**Search over strain along [100] under uniaxial stress for a wanted uniaxial stress of ZrHfNbN3 (Imm2)**

The uniaxial stress of ZrHfNbN3 (Imm2) is to reach 3.07 GPa within 0.70 GPa. The strain along [100] under uniaxial stress needed is found by calculations with PBE in CP2K 2026.2. Of all settings, only -2, -1, +1 and +2 % can be used for runs.

At -1 %: -3.61 GPa. It is known that more stretching needs more tensile stress. With the value too low, this favours +2 %, which gives 6.98 GPa. A straight line through the last two results points to about +0.9 %. The nearest setting, +1 %, gives 3.53 GPa. That matches 3.07 GPa within tolerance, and the search stops here, after three runs.